In this example we have 13 crystals of space group Pm and want to find one whose longitudinal speed of sound is 4.1 km/s, within 0.2 km/s. The longitudinal speed of sound is calculated for one candidate at a time, using PET-OMAD-S in UPET 0.3.1.

The following table lists the candidates together with their mean atomic mass, which is already known.

```
candidate      mean atomic mass (u)
Al5InAs3P3                    47.28
Zr2HfTiSi3Ge                  70.71
SiGe10Sn                      72.76
B12BiSb2As3P6                 41.37
Al2GaInSb3As                  84.84
AlGa4In3Sb8                  101.53
ZnCd4HgTe6                   123.43
Si7Ge                         33.65
HfSi3GeSnN8                   40.44
Sc3Ga3In2N8                   42.86
ZnIn2SnN4                     58.72
Zn2Pb2Te3S                   120.00
SiSnPbC                       91.50
```

Earlier work on crystals of space group Pm shows a trend that helps here, since a higher mean atomic mass tends to come with a lower longitudinal speed of sound. Following this trend, we can pick the next candidate more sensibly. Our first choice is Zn2Pb2Te3S. Its longitudinal speed of sound turns out to be 3.0 km/s. Since the result is too low, the next candidate should have a lower mean atomic mass. AlGa4In3Sb8, at 101.53 u, gives 3.7 km/s. From a linear estimate based on the last two results, the target lies at a mean atomic mass of about 90.98 u. Among those left, SiSnPbC is nearest (91.50 u) and gives 4.1 km/s. With this result we have found the crystal we were after, and no further calculations are needed. In total, the search for 4.1 km/s took three runs.